# Choice of a crystal with a prescribed maximum zone-centre phonon frequency without LO shift from crystals of space group P3m1

Which of 15 crystals of space group P3m1 comes to a maximum zone-centre phonon frequency without LO shift of 307 cm⁻¹, within 20 cm⁻¹? Calculations with PBEsol in the unnamed plane-wave code, made one candidate at a time, answer this. I list below the volume per atom of the candidates, as known from earlier calculations.

```
candidate     volume per atom (Å³)
Y3ScIn4B4N12                  12.4
CuAgCl2                       21.3
InAu2SnSb                     23.9
Al2CuRh                       13.9
MgZn3O4                       11.8
Al2InAsP2                     22.8
Zn4Te2SeS                     24.3
Ta3NbN2                       13.3
Ta2NbSiC4                     13.0
Be2CdHgS4                     19.2
GaIn5SbAs5                    28.3
TaNbMo                        16.7
GeSn2Se2S                     23.9
AlGaInN3                      12.4
Zn6Se5S                       21.8
```

Earlier results for crystals of space group P3m1 show that those with a larger volume per atom mostly have a lower maximum zone-centre phonon frequency without LO shift, and I used this to guide the choice. I began with AlGaInN3, which gave 755 cm⁻¹. To bring the value down, I chose Zn6Se5S, whose volume per atom is larger at 21.8 Å³. Its result was 317 cm⁻¹. The calculation for Zn6Se5S gave 317 cm⁻¹, which meets the target of 307 cm⁻¹.